Which of 12 crystals of two elements has a minimum optical phonon frequency of 83.29 cm⁻¹, within 4.00 cm⁻¹? To answer this, the minimum optical phonon frequency is computed with PBEsol, using the unnamed plane-wave code, for one candidate at a time.

For each candidate, the bulk modulus has already been calculated. These values are given in the table that follows.

\begin{tabular}{lrr}
\hline
candidate & structure & bulk modulus (GPa) \\
\hline
LaN & wurtzite & 91.6 \\
Ti3N2 & R-3m & 214.8 \\
LiMg7 & P-6m2 & 34.6 \\
Ga2Ru & Fddd & 180.8 \\
Pd5Pt3 & R-3m & 237.5 \\
Th3Al2 & P4/mbm & 70.4 \\
Ga4C3 & R-3m & 147.7 \\
Ag5Sn & C2 & 107.9 \\
TaMo2 & I4/mmm & 258.9 \\
NbMo3 & P2/m & 255.9 \\
V8Au & I4/mmm & 202.4 \\
VCo2 & Immm & 240.6 \\
\hline
\end{tabular}

Among crystals of two elements, a higher bulk modulus has mostly gone with a higher minimum optical phonon frequency in earlier results, and the search makes use of this. The first calculation is made for Ti3N2 and yields 139.65 cm⁻¹. Since the result is above the target, a crystal with a lower bulk modulus is chosen next. This is Ag5Sn, whose bulk modulus is 107.9 GPa, and its result is 69.74 cm⁻¹. From the last two results, a linear estimate puts the target at a bulk modulus of about 128.6 GPa. The best match among the remaining candidates is Ga4C3, with 147.7 GPa. It gives 95.12 cm⁻¹. The search ended without a match. Judging from the results so far and the rule that guided the search, the sought crystal should have a bulk modulus between 107.9 GPa and 147.7 GPa, but none of the untried candidates falls in that range. The closest result, 95.12 cm⁻¹, belonged to Ga4C3.